Among 12 crystals of space group Cmmm, the one with a formation energy of -2.33 eV/atom, within 0.09 eV/atom, was sought. The formation energy was calculated for one candidate at a time with PBE in Quantum ESPRESSO. The mean nearest-neighbour distance of each candidate, as known from earlier calculations, is listed in the following table.

```
candidate	mean nearest-neighbour distance (Å)
TaNb2VO8	2.00
KLaCrO4	2.10
MgPd3	2.77
MgAg3	2.90
MgZnCl4	2.46
TaW	2.79
LaAl2Co	2.65
WMo	2.74
Hf4CN	2.26
Fe3Co2Pt	2.49
TiGeO4	1.93
Ta2S5	2.39
```

In the search, use was made of the tendency, seen in earlier results for crystals of space group Cmmm, of a larger mean nearest-neighbour distance to go mostly with a higher formation energy. The first candidate is Hf4CN, whose formation energy was calculated as -0.95 eV/atom. A crystal with a smaller mean nearest-neighbour distance was needed after this high value, and TiGeO4, at 1.93 Å, was calculated, giving -2.31 eV/atom. The result matches the target of -2.33 eV/atom, and the search among the crystals was ended.